**The thickness of a film with (110) faces that brings Pd (fcc) to a chosen mean nearest-neighbour distance**

This search looks for the thickness of a film with (110) faces that gives Pd (fcc) a mean nearest-neighbour distance of 2.7265 Å, within 0.0030 Å. Each run is a calculation with PBE in GPAW. The calculations could be run only at 4.2, 7, 9.7 and 12.5 Å.

At 7 Å, the first calculation yields 2.7058 Å. Too low, then. One point alone does not reveal the direction, so the next run is at 9.7 Å. It returns 2.7280 Å. That counts as a match for 2.7265 Å. The search stops after two runs.